Calculations with PET-OMAD-S in UPET are used to find the pressure that brings the mean nearest-neighbour distance of Ca3NiReSe7 (I4mm) to 2.537 Å within 0.002 Å. Only the following settings can be evaluated: 0, 1.5, 3 and 4.5 GPa.

At 0 GPa, the initial run gives 2.567 Å.

The value so far is too high. Since pressure usually brings the atoms closer together, the next run uses 3 GPa, which gives 2.538 Å. The result agrees with the target of 2.537 Å within the tolerance, so no further runs are needed.